The aim was to identify, among 12 crystals that contain tin, a crystal whose maximum atomic spin moment equals 1.440 μB to within 0.030 μB. Calculations at the r2SCAN+rVV10 level were run with VASP for one candidate at a time. The geometries used were obtained from a preceding relaxation with PBE+D3(BJ). For each candidate, the density of states near the Fermi level was determined in earlier calculations. These values are listed in the following table.

```
candidate  structure  DOS within 0.2 eV of the Fermi level (states/eV per atom)
VSn2Se3S3         Cm                                                      0.272
VSnTe4         P-3m1                                                      0.589
VSnSe4          C2/m                                                      0.548
CuSn3O4         P4mm                                                      0.099
VSnSe4          P2/m                                                      0.546
VSnSe2S2        P3m1                                                      0.358
VSnSe4         P-3m1                                                      0.440
VSnSe3S         P3m1                                                      0.359
VSn2Se6        P-3m1                                                      0.334
VSnTe4          P3m1                                                      0.636
VSnSe4          P3m1                                                      0.431
VSnTe4          P2/m                                                      0.624
```

In earlier results for crystals that contain tin, candidates with a higher density of states near the Fermi level mostly showed a larger maximum atomic spin moment as well. The search is directed accordingly.

VSnTe4 (P2/m) was calculated first, yielding a maximum atomic spin moment of 1.632 μB.

A result above the target was obtained, so VSnSe4 (P2/m) was selected, having a lower density of states near the Fermi level of 0.546 states/eV per atom. The calculation gave 1.393 μB.

A linear estimate from the last two results indicated a density of states near the Fermi level of about 0.561 states/eV per atom. The nearest remaining candidate, VSnSe4 (C2/m) (0.548 states/eV per atom), yielded 1.437 μB.

This crystal is therefore the one that was sought, and the search is ended.